Which share of Si replaced by Ge gives Si3N4 (P6_3/m) the required static permittivity

PBE calculations in the unnamed code locate the share of Si replaced by Ge that gives Si3N4 (P6_3/m) a static permittivity of 8.74, within 0.10. We can run calculations only at 0, 33.3, 50, 83.3 and 100 %.

We start at 100 % and obtain 10.28.

The search opens at the extreme end of the range, and the result there is too high. That leaves settings on one side only. We run 50 % next and obtain 9.13.

From the last two runs, a linear estimate gives about 33 %. The closest setting is 33.3 %, and it gives 8.77.

That result meets the tolerance, and the search ends after three runs.